## Finding a target effective hole mass among crystals that contain copper

We search 15 crystals that contain copper for an effective hole mass of 0.262 mₑ within 0.020 mₑ, running PBEsol in the unnamed code for one candidate after another. Earlier calculations give the following values of band gap for the candidates.

```
candidate     structure  band gap (eV)
Ga2Cu2TeS3           C2          0.556
Cs2CuAgO2          C2/m          1.221
LiCuS             P-42m          0.694
Ga2CuAgTe2S2         C2          0.297
SrCu4PbO4         I-4m2          1.325
Na2LiCuTe2        P-6m2          0.720
NbCu3S4           P-43m          1.643
Mg2InCuS4         I-42m          1.116
Al2CuAsS2         I-4m2          0.866
NaY2CuS4           Cmcm          0.848
Na3LiCu4O4         Imm2          1.372
LiCuO              Cmme          1.024
Al3CuAs2Se2       P-4m2          0.922
ZrZnCu2Se4          I-4          0.820
MgCu2SiSe3S          Cm          0.992
```

In earlier results for crystals that contain copper, the effective hole mass is mostly larger where the band gap is larger. The search relies on this within these crystals.

First, NbCu3S4 is calculated, giving an effective hole mass of 0.746 mₑ.

Since the value is too high, we choose Na3LiCu4O4, whose band gap is smaller at 1.372 eV. The result is 3.033 mₑ.

For Na3LiCu4O4, the result moved the wrong way. The band gap is evidently not the only factor. Since the value is too high, we choose Ga2CuAgTe2S2, whose band gap is smaller at 0.297 eV. The result is 0.130 mₑ.

The result is below the target. We move to a larger band gap and try Ga2Cu2TeS3 (0.556 eV), which gives 0.251 mₑ.

This is the crystal the search was looking for.